For SiC (R3m), the strain along [1-100] under uniaxial stress was sought at which the mean nearest-neighbour distance equalled 1.8718 Å to within 0.0009 Å. The mean nearest-neighbour distance was calculated with PET-OMAD-S using UPET. No settings other than -1.5, -0.75, 0, +0.75 and +1.5 % could be used for the runs.

The initial setting was 0 %, for which 1.8858 Å was obtained.

The current value was too high, and because stretching a crystal usually moves its atoms apart, the search turned to the side this implied. At -0.75 % the result was 1.8786 Å.

A straight line through the last two results reached the target at about -1.46 %. The nearest available setting was -1.5 %, which gave 1.8717 Å.

The value was within the tolerance, so the search concluded after three runs.